## Finding the share of S replaced by Se that gives CdS (rock salt) the wanted mean nearest-neighbour distance

Which share of S replaced by Se gives CdS (rock salt) a mean nearest-neighbour distance of 2.8304 Å, within 0.0060 Å? Calculations with PBE in VASP will tell us. The runs available to us cover 0, 25, 50, 75 and 100 %, and nothing in between.

We start at 100 % and get 2.8712 Å. Look at where we started: an end of the range, and the value was already too high. Only one direction is left, so we go to 75 %, which gives 2.8428 Å. Still short of the target after that step, so the next run goes further, to 25 %. It gives 2.7825 Å. Somewhere between 25 % and 75 % the target must be crossed, so we take 50 % and get 2.8128 Å. Here the target, 2.8304 Å, is bracketed by 50 % and 75 %, and there is nothing available in between. Neither result is close enough. 75 % comes nearest, at 2.8428 Å. Interpolating linearly, the target would sit at roughly 65 %.